**Finding a chosen bulk modulus among crystals with the rock-salt structure**

Question: which of 10 crystals with the rock-salt structure has a bulk modulus of 42 GPa, within 9 GPa? The bulk modulus is calculated for one candidate at a time, with PET-OMAD-S in UPET.

Earlier calculations give the volume per atom of each candidate:

| candidate | volume per atom (Å³) |
|---|---|
| NaBr | 26.11 |
| LiBr | 19.80 |
| ScSe | 19.64 |
| KF | 18.71 |
| MgSe | 20.20 |
| VC | 8.72 |
| HfP | 17.41 |
| MgTe | 25.72 |
| TiB | 11.31 |
| AlN | 8.29 |

Earlier results for crystals with the rock-salt structure show that those with a larger volume per atom mostly have a lower bulk modulus. This guides the choice.

1. Run 1 is HfP. Result: 154 GPa.
2. The result is above target. Next comes NaBr, whose volume per atom is larger at 26.11 Å³, and it gives 21 GPa.
3. A straight line through the last two results puts the target at a volume per atom of about 24.74 Å³. Nearest among those left is MgTe (25.72 Å³), which gives 53 GPa.

Stopping here. Between 25.72 Å³ and 26.11 Å³ is where the volume per atom of the wanted crystal should be, judging by the results and the search rule, yet every remaining candidate falls outside that range. MgTe came closest, with 53 GPa. The target was 42 GPa.